## Searching crystals of four elements for a target minimum direct gap

We look for a crystal among 8 crystals of four elements whose minimum direct gap is 1.131 eV, to within 0.100 eV. Each candidate is calculated separately with r2SCAN, using the unnamed code.

We begin from values obtained in earlier calculations. The volume per atom of each candidate is shown below.

```
candidate   structure  volume per atom (Å³)
Zn3HgSe2S2       P3m1                 22.61
Ca2TiPbO6      P4/mmm                 13.11
TlCd2AgSe4      I-42m                 29.06
Al2Ga2As3P      P-4m2                 22.20
ScAl2B2N5         R3m                  9.35
MgZnSi2O6          R3                  8.87
K4TaSbO6           P3                 17.14
Li2CdSiTe4      I-42m                 30.58
```

To guide the choice, we rely on a trend seen in earlier results for crystals of four elements: where the volume per atom is larger, the minimum direct gap is mostly smaller.

For ScAl2B2N5, the first candidate, the minimum direct gap is 3.264 eV. We are above the target and go to a larger volume per atom: the calculation for Al2Ga2As3P, with a volume per atom of 22.20 Å³, yields 1.609 eV. The value exceeds the target. A candidate with a larger volume per atom is TlCd2AgSe4 (29.06 Å³), and its result is 0.174 eV. A straight line through the last two results puts the target at a volume per atom of about 24.49 Å³. Of the remaining candidates, Zn3HgSe2S2 (22.61 Å³) comes nearest. It gives 1.182 eV. That meets the target of 1.131 eV, so the search stops with this crystal.